Question: at which biaxial strain in the (001) plane does the mean nearest-neighbour distance of KNaPt4Se3S3 (Cm) reach 2.5179 Å, within 0.0006 Å? We answer this with PBE calculations in GPAW 26.7.0. Runs are only possible at -1.6, -0.8, 0, +0.8 and +1.6 %.

The first run, at 0 %, gives 2.5162 Å. So far the result is too low. From physics, stretching a crystal usually moves its atoms apart. The next setting is chosen on the side this points to. +0.8 % gives 2.5192 Å. The search ends without a match. The target, 2.5179 Å, falls between the results for the neighbouring settings 0 % and +0.8 %. Both miss it by more than the tolerance. +0.8 % comes closest, at 2.5192 Å. Interpolating linearly gives about +0.45 %.